At which biaxial strain in the (001) plane does the Drude plasma energy of Ti3AlC (Pm-3m) come to 3.261 eV, within 0.005 eV? Calculations with r2SCAN, run in the unnamed code, are used to find out. Runs can be carried out at -2.25, -1.5, -0.75 and 0 %, and nowhere in between.

Starting at 0 %, the result is 3.155 eV.

With the first result too low at an end of the range, only one side of the settings was left to try. Setting -0.75 % came next and yielded 3.186 eV.

On a linear estimate from the two latest runs, the target lies near -2.56 %. The nearest setting is -2.25 %, giving 3.259 eV.

The result is within the tolerance, and no further runs are needed.